We want to find the pressure at which KTaO3 (cubic perovskite) has a Young's modulus of 338.57 GPa, give or take 1.00 GPa. To do so, we run calculations with PBEsol in VASP 6.6.1. The calculations can only be carried out at a fixed set of settings, namely 0, 2, 4 and 6 GPa.

Starting at 4 GPa, the calculation returns 335.02 GPa. That is too low, and a single run does not show which way to move, so a second run is made at 2 GPa. It gives 327.35 GPa. That step moved the result away from the target. Turning around, we try 6 GPa and get 342.34 GPa. The search ends without a match. Between 4 GPa and 6 GPa, which sit next to each other among the available settings, the result passes through 338.57 GPa, but neither run lands close enough. Of the two, 4 GPa comes nearest, at 335.02 GPa. Interpolating in a straight line suggests the target would be reached at about 5.0 GPa.